So, for SnSiO4 (Cmmm), we're looking for the shear strain between [100] and [001] where the maximum zone-centre phonon frequency without LO shift comes out at 943 cm⁻¹, within 1 cm⁻¹. Each run is a rigid-ion Morse calculation in LAMMPS. The runs available to us cover 0, +1.8, +3.6 and +5.4 %, and nothing in between.

Starting with +5.4 %, the result is 949 cm⁻¹.

Look at where we started: an end of the range, and the value was already too high. Only one direction is left, so we go to +3.6 %, which gives 943 cm⁻¹. That is within the tolerance, so we stop.